Which of 16 crystals that contain carbon has a minimum direct gap of 1.339 eV, within 0.200 eV? I calculated the minimum direct gap with r2SCAN in VASP 6.6.1, one candidate at a time. For all candidates, the mean atomic mass was known beforehand. It is listed here.

| candidate | structure | mean atomic mass (u) |
|---|---|---|
| Al4CN2O | I-42m | 20 |
| LiHC2O2 | P-1 | 11 |
| HfSi3C4 | P3m1 | 39 |
| In4CO4 | Cmc2_1 | 59 |
| Li2CN2 | I4/mmm | 11 |
| MgSn3C4N8 | R-3m | 34 |
| Ti2Si3C5 | P3m1 | 24 |
| TiC | zinc blende | 30 |
| SnCN2 | R-3m | 40 |
| Si7PbC8 | F-43m | 31 |
| Al4CO4 | Cmc2_1 | 20 |
| CN | Pnnm | 13 |
| Sc3C2F | P-3m1 | 30 |
| CuAgC4N6 | Amm2 | 25 |
| CdSe3C | R-3c | 72 |
| Si7PbC8 | P3m1 | 31 |

I relied on a trend seen in earlier results for crystals that contain carbon: where the mean atomic mass is higher, the minimum direct gap mostly falls. My first calculation was for Si7PbC8 (F-43m). The result is 1.856 eV. Since the result is too high, the next candidate has a higher mean atomic mass. I chose HfSi3C4 (39 u), which gives 1.615 eV. The result lies above the target, so the next candidate was SnCN2, with a higher mean atomic mass of 40 u. Its result is 1.716 eV. The result for SnCN2 moved away from the target, against the rule of thumb, so the mean atomic mass is not all that counts. I continue the search. Since the result is too high, the next candidate has a higher mean atomic mass. I chose In4CO4 (59 u), which gives 1.457 eV. So this is the crystal that the search was meant to find, reached after four runs.